Adjusting the pressure to give TiAl (P4/mmm) a chosen minimum optical phonon frequency

The aim is a minimum optical phonon frequency of 283.6 cm⁻¹ for TiAl (P4/mmm), within 1.0 cm⁻¹, by changing the pressure. Each setting was calculated with LDA, using Quantum ESPRESSO. One thing to be aware of is that the setting cannot be varied freely. Runs are possible at 0, 2, 4, 6 and 8 GPa and at no other values.

The first run, at 0 GPa, gives 274.3 cm⁻¹. Starting at an extreme setting has a useful consequence here: the value was too low, so every remaining candidate lies on the same side. The next run used 2 GPa and returned 280.2 cm⁻¹. A straight line through the last two runs reaches the target at about 3.2 GPa. The nearest setting available is 4 GPa, which gives 285.9 cm⁻¹. No setting hits the target. The results for 2 GPa and 4 GPa, which are neighbours in the range, bracket 283.6 cm⁻¹, but neither is within the tolerance. The closer of the two is 4 GPa, at 285.9 cm⁻¹. A straight line between them reaches 283.6 cm⁻¹ at about 3.2 GPa.

For reference, here is every run in the order it was done.

| pressure (GPa) | min. optical phonon at Γ (cm⁻¹) |
|---|---|
| 0 | 274.3 |
| 2 | 280.2 |
| 4 | 285.9 |